Goal: a density of 8.3 g/cm³, within 0.2 g/cm³, among 14 crystals that contain lutetium. Candidates are calculated singly with PET-OMat-S in UPET 0.3.1. The mean atomic mass of each candidate is already known and is listed below.

| candidate | structure | mean atomic mass (u) |
|---|---|---|
| LuAlO3 | P3m1 | 50.0 |
| Lu3InN | Pm-3m | 130.7 |
| LuAg2 | I4/mmm | 130.2 |
| LuMg2B6 | Cmmm | 32.0 |
| LaLuO3 | P3m1 | 72.4 |
| La2LuAlO6 | Pm | 57.6 |
| Lu2Ga8Pd | P4/mmm | 92.2 |
| LuYFe4 | F-43m | 81.2 |
| Lu2Fe3Si5 | Ibam | 65.8 |
| NaLuS2 | R-3m | 65.5 |
| LuScO3 | P3m1 | 53.6 |
| LuRh2 | cubic Laves | 126.9 |
| LuSi2 | P6/mmm | 77.0 |
| La2LuAlO6 | C2/m | 57.6 |

Earlier results for crystals that contain lutetium show that those with a higher mean atomic mass mostly have a higher density. This guides the choice of the next candidate.

Starting with Lu2Fe3Si5, the density comes out as 7.6 g/cm³. The value falls short of the target. A crystal with a higher mean atomic mass is next, LuSi2 with 77.0 u, and it gives 7.0 g/cm³. The rule of thumb fails for LuSi2, whose result moved away from the target. The mean atomic mass is therefore not the only thing that counts. Since the result is too low, Lu2Ga8Pd is taken next, with its higher mean atomic mass of 92.2 u. It gives 8.2 g/cm³. This crystal is the one sought, and the search ends.